For AlGaInP3 (Cm), the biaxial strain in the (100) plane is sought at which the mean nearest-neighbour distance comes to 2.4056 Å within 0.0009 Å. The runs use GFN1-xTB in tblite. Calculations are available only at the following settings: -0.75, 0, +0.75 and +1.5 %.

The first run, at 0 %, gives 2.4108 Å.

Because stretching a crystal usually moves its atoms apart and the value so far is too high, -0.75 % is the setting to try next. It gives 2.4051 Å. With this value inside the tolerance, the search is complete after two runs.